The question is which of 16 crystals that contain lead has a maximum zone-centre phonon frequency without LO shift of 812.6 cm⁻¹, within 30.0 cm⁻¹. Candidates were calculated one after another with MACE-MPA-0 using MACE. Earlier calculations have provided the mean nearest-neighbour distance for each candidate. These values are given below.

```json
[
  {"candidate": "ZrHfRuPb3O9", "structure": "P3m1", "mean nearest-neighbour distance (Å)": 2.137},
  {"candidate": "Si3Sn4Pb9", "structure": "P3m1", "mean nearest-neighbour distance (Å)": 2.818},
  {"candidate": "CaZrTiPbO6", "structure": "P4mm", "mean nearest-neighbour distance (Å)": 2.063},
  {"candidate": "CaTa2PbO6", "structure": "I-42m", "mean nearest-neighbour distance (Å)": 2.160},
  {"candidate": "AgPbI3", "structure": "Cmcm", "mean nearest-neighbour distance (Å)": 3.142},
  {"candidate": "PdPb2O3", "structure": "Immm", "mean nearest-neighbour distance (Å)": 2.250},
  {"candidate": "ZrSnPb2O6", "structure": "P4mm", "mean nearest-neighbour distance (Å)": 2.157},
  {"candidate": "Mg10CdPb", "structure": "P-62m", "mean nearest-neighbour distance (Å)": 3.154},
  {"candidate": "Li2MgPb", "structure": "P6_3/mmc", "mean nearest-neighbour distance (Å)": 2.854},
  {"candidate": "MgSnPb2Te4", "structure": "P2/m", "mean nearest-neighbour distance (Å)": 3.137},
  {"candidate": "GePb2C", "structure": "P3m1", "mean nearest-neighbour distance (Å)": 2.442},
  {"candidate": "NiWPb2O6", "structure": "I4/m", "mean nearest-neighbour distance (Å)": 2.113},
  {"candidate": "Ge2Sn2Pb3C3", "structure": "P3m1", "mean nearest-neighbour distance (Å)": 2.365},
  {"candidate": "GePb", "structure": "zinc blende", "mean nearest-neighbour distance (Å)": 2.754},
  {"candidate": "Ba2HfPbO6", "structure": "Fm-3m", "mean nearest-neighbour distance (Å)": 2.279},
  {"candidate": "MgMoPb2O6", "structure": "Fm-3m", "mean nearest-neighbour distance (Å)": 2.141}
]
```

The selection was guided by earlier results for crystals that contain lead, in which a larger mean nearest-neighbour distance is mostly accompanied by a lower maximum zone-centre phonon frequency without LO shift.

A value of 475.1 cm⁻¹ was obtained for the first candidate, Ge2Sn2Pb3C3. A crystal with a smaller mean nearest-neighbour distance was needed after this low value, and CaZrTiPbO6, at 2.063 Å, was calculated, giving 850.7 cm⁻¹. The two most recent results, joined by a straight line, point to a mean nearest-neighbour distance of roughly 2.094 Å. NiWPb2O6, with 2.113 Å, is the nearest remaining candidate, and its calculation gave 794.3 cm⁻¹. Since the result corresponds to the target of 812.6 cm⁻¹, this crystal was taken as the one sought.